The task is to find the biaxial strain in the (001) plane at which GeO2 (rutile) has a minimum direct gap of 1.276 eV, to within 0.020 eV. The minimum direct gap is calculated with WC in PySCF. All crystal structures had first been relaxed with PBEsol, and the calculations start from these. Calculations can only be carried out at the following settings: -1.2, 0, +1.2 and +2.4 %.

The search begins with a run at 0 %, which gives 1.456 eV. The value lies above the target, but from one run we cannot tell which way to move. A run at +1.2 % gives 1.354 eV.

The linear estimate from the last two runs is about +2.1 %. The closest setting we can use is +2.4 %, and there the result is 1.277 eV. The search is therefore complete after three runs, with the result within the tolerance.